The question is at which share of As replaced by Sb the bulk modulus of In2AsP (P3m1) reaches 47.59 GPa, within 0.40 GPa. This can be answered with calculations using PBE in the unnamed code. Runs can be set up at 0, 33.3, 66.7 and 100 %, but not at any setting other than these.

The first run, at 33.3 %, gives 50.37 GPa.

Since the result is too high and a single run cannot tell the direction, I checked 100 % as well. The result there is 44.65 GPa.

A straight line through the last two runs reaches the target at about 66 %. The nearest available setting is 66.7 %, which gives 47.46 GPa.

That counts as a match for the target, and the search is finished after three runs.